This section determines the biaxial strain in the (0001) plane at which InBPN (P3m1) has a maximum zone-centre phonon frequency without LO shift of 903.18 cm⁻¹, to within 0.80 cm⁻¹, using PET-MAD-S 1.6+D3(BJ) calculations in UPET. I could run the calculations only at the following settings: -2.4, -1.6, -0.8 and 0 %.

A first run at 0 % resulted in 899.55 cm⁻¹. At the extreme setting used first, the result came out too low. This left settings on one side only, and the following run, at -0.8 %, gave 903.32 cm⁻¹. The result meets the target of 903.18 cm⁻¹ within the tolerance, which ended the search after two runs.